# Selecting from crystals that contain titanium a crystal with a chosen Debye temperature

Which of 10 crystals that contain titanium reaches a Debye temperature of 529.10 K, within 20.00 K, is settled by calculation. With PBEsol in the unnamed code, the candidates are treated one at a time.

For every candidate the mean atomic mass is already known, and the table below lists it.

| candidate | mean atomic mass (u) |
|---|---|
| TiAlRuW (F-43m) | 89.94 |
| Sr2Ti2O5 (P4/mmm) | 39.00 |
| Ti3NbCN3 (P4mm) | 36.32 |
| TiNbSi4 (F222) | 42.19 |
| Ti2CuMo (Heusler) | 63.81 |
| Zr2TiSi2 (P4/mbm) | 57.30 |
| Ti2Sb2O7 (Fd-3m) | 41.02 |
| TiAlNiIr (P4mm) | 81.44 |
| TiV3O8 (C2/m) | 27.39 |
| Ti4CN3 (Pm-3m) | 30.69 |

For crystals that contain titanium, previous results indicate that the mean atomic mass and the Debye temperature tend to move in opposite directions, those with a higher mean atomic mass mostly having a lower Debye temperature. We use this to pick candidates. The first candidate is TiNbSi4, whose Debye temperature comes out as 698.04 K. Since the value is too high, the next candidate is Zr2TiSi2, with a higher mean atomic mass of 57.30 u. Its result is 539.37 K. Since the result is within the tolerance, the search has found its crystal.